## Finding the pressure at which ZnBeGe2N4 (I-4) has the desired density

For ZnBeGe2N4 (I-4), the pressure is sought at which the density equals 5.67 g/cm³ to within 0.01 g/cm³. The calculations use r2SCAN in the unnamed code. Only the settings 0, 1.5, 3 and 4.5 GPa are available for runs.

A first run is made at 0 GPa. It gives 5.59 g/cm³. The value obtained is too low. Physically, pressure raises the density. The search accordingly proceeds to 1.5 GPa, with a result of 5.63 g/cm³. A straight line through the last two runs reaches the target at about 3.0 GPa. The nearest setting available is 3 GPa, which gives 5.67 g/cm³. This value meets the tolerance, and no further runs are needed.